### A target defect formation energy among niobium vacancies

We searched 10 niobium vacancies for one with a defect formation energy of 1.4 eV, within 0.1 eV, computing the defect formation energy of each candidate in turn with LDA in the unnamed code. Earlier calculations give the maximum shift of a host atom of each candidate, listed below.

| candidate | crystal structure | defect | max. shift of a host atom (Å) |
|---|---|---|---|
| Zr2NbMoN4 | Pmm2 | Nb vacancy, cell of 31 atoms | 0.16 |
| Nb2CN | R-3m | Nb vacancy, cell of 27 atoms | 0.14 |
| TiTaNbC3 | Cm | Nb vacancy, +0.75% biaxial strain in the (10-10) plane, cell of 23 atoms | 0.06 |
| Nb2PtIrMo4 | Pm | Nb vacancy (site 1 of 2), cell of 31 atoms | 0.15 |
| Ta2Nb4C3 | Cm | Nb vacancy (site 4 of 4), cell of 26 atoms | 0.09 |
| Nb2MoN3 | Cmcm | Nb vacancy, cell of 35 atoms | 0.11 |
| Nb4P3C | P3m1 | Nb vacancy (site 6 of 8), cell of 47 atoms | 0.25 |
| Ti2NbN3 | C2/m | Nb vacancy, cell of 23 atoms | 0.11 |
| Hf3TaNb2N6 | P3m1 | Nb vacancy (site 2 of 2), cell of 47 atoms | 0.08 |
| TaNbTe2S2 | P-6m2 | Nb vacancy, cell of 23 atoms | 0.10 |

The choice is guided by earlier results for niobium vacancies, in which a larger maximum shift of a host atom mostly came with a lower defect formation energy. The search began with the Nb vacancy in Nb2PtIrMo4, with a result of 3.0 eV. The value is above the target, and the next candidate therefore has a larger maximum shift of a host atom. For the Nb vacancy in Zr2NbMoN4, with 0.16 Å, the result is 1.4 eV. The target, 1.4 eV, is thus matched within the tolerance, and the search ends with this crystal after two runs.